### Locating the pressure at which CoNiRuSi6 (I4mm) reached the desired density

In this section, the pressure was sought at which the density of CoNiRuSi6 (I4mm) reached 5.43 g/cm³ to within 0.01 g/cm³. The runs were made with r2SCAN in VASP. Only the settings 0, 1.5, 3, 4.5 and 6 GPa were open to calculation.

Starting at 4.5 GPa, the calculation gave 5.47 g/cm³. The current result was too high. As pressure raises the density, the setting was moved to 1.5 GPa, where the value came out at 5.39 g/cm³.

A linear estimate from the last two runs placed the target near 3.0 GPa. The run was made at the nearest available setting, 3 GPa, and gave 5.43 g/cm³. The result was therefore close enough to the target of 5.43 g/cm³, and no further runs were made.

The following table gathers all the runs in the order in which they were made.

| pressure (GPa) | density (g/cm³) |
|---|---|
| 4.5 | 5.47 |
| 1.5 | 5.39 |
| 3 | 5.43 |